Which of 13 crystals that contain indium has a Young's modulus of 55.66 GPa, within 6.00 GPa? The Young's modulus is calculated with PET-OMat-S+D3(BJ) in UPET 0.3.1, one candidate at a time.

The table gives the mean nearest-neighbour distance of every candidate from earlier calculations.

```
candidate	structure	mean nearest-neighbour distance (Å)
InB5N6	P-62m	1.52
Al3GaIn2P6	Cm	2.38
Ga7InTe3Se5	P3m1	2.53
AlGa3InAsP4	Cm	2.38
In2Cu2TeSeS2	P1	2.39
AlGa3In4N8	Pm	2.00
ScInB2S6	R-3	1.96
InSbTe2S	R3m	2.85
AlGaIn2Sb3As	Amm2	2.62
In2GeTe	I-42d	2.71
InS	P6_3/mmc	2.53
AlGaInSe2S	Cm	2.43
Ga2In6SbAs7	Amm2	2.57
```

The choice is guided by earlier results for crystals that contain indium: a larger mean nearest-neighbour distance usually comes with a lower Young's modulus.

Starting with AlGaInSe2S gives a Young's modulus of 39.34 GPa.

The value falls short of the target, so the next candidate has a smaller mean nearest-neighbour distance. Al3GaIn2P6, at 2.38 Å, gives 102.67 GPa.

Too high. Next is a crystal with a larger mean nearest-neighbour distance: In2Cu2TeSeS2, at 2.39 Å. It gives 55.12 GPa.

This is within the tolerance, and the search stops at this crystal after three runs.